The aim here is to find the share of Hf replaced by Zr at which HfO2 (Pca2_1) has a density of 7.1 g/cm³, to within 0.2 g/cm³, using PBEsol in SIESTA 5.4.2. The calculations are limited to a fixed set of settings, namely 0, 25, 50, 75 and 100 %.

A first calculation at 100 % yields 6.0 g/cm³. Next came 50 %, which gave 8.3 g/cm³. It was chosen because the first run, made at the outermost setting, had produced a value that was too low, leaving only the settings on one side. From a linear estimate based on the last two runs, the target lies at about 76 %. Running at 75 %, the nearest available setting, yields 7.2 g/cm³. This meets the tolerance, and the search ends here, having taken three runs in total.

The runs discussed so far are gathered below, listed in the sequence in which they were done.

```
share replaced (%)  density (g/cm³)
100                             6.0
50                              8.3
75                              7.2
```